# Search over pressure for a specified density of KLiSe (P4/nmm)

Using SCAN in VASP 6.6.1, runs on KLiSe (P4/nmm) are made at several values of pressure until the density comes to 3.24 g/cm³, within 0.02 g/cm³. The accessible settings are limited to 0, 1.5, 3 and 4.5 GPa, and the answer is therefore confined to these values.

Starting at 0 GPa, the calculation yielded 2.86 g/cm³.

Given that pressure raises the density, a value that is too low indicates on which side the next setting should lie. Accordingly, 3 GPa was chosen and gave 3.13 g/cm³.

The last two results, joined by a straight line, indicate roughly 4.2 GPa. At 4.5 GPa, the closest setting, the result was 3.24 g/cm³.

The result agrees with the target of 3.24 g/cm³ within the tolerance, so no further runs are needed. The search took three runs.

The table below records each of these runs in the sequence in which it was performed.

<table>
<tr><th>pressure (GPa)</th><th>density (g/cm³)</th></tr>
<tr><td>0</td><td>2.86</td></tr>
<tr><td>3</td><td>3.13</td></tr>
<tr><td>4.5</td><td>3.24</td></tr>
</table>